A maximum zone-centre phonon frequency without LO shift of 255 cm⁻¹, within 10 cm⁻¹, is wanted from one of 9 crystals of three elements. Calculations with PW91 in VASP test the candidates one after another. We already have the mean atomic mass for all candidates. The table lists it.

```
candidate,structure,mean atomic mass (u)
KTl2Bi,Heusler,164.2
MgZnSe2,R-3m,61.9
TiNiGe,half-Heusler,59.7
ScAl3N4,Pm-3m,22.7
Si6SnPb,R3m,61.8
RbTl2Bi,Heusler,175.8
AlCu2Ru,Heusler,63.8
ZrPtGe,half-Heusler,119.6
ZnCdO2,P-4m2,52.4
```

For crystals of three elements, earlier results show that a higher mean atomic mass mostly goes with a lower maximum zone-centre phonon frequency without LO shift. This guides the choice.

TiNiGe is tried first. Its maximum zone-centre phonon frequency without LO shift is 273 cm⁻¹. The value is too high. Next comes AlCu2Ru, whose mean atomic mass is higher, at 63.8 u. It gives 258 cm⁻¹. The target was 255 cm⁻¹, and this crystal meets it. We stop after two runs.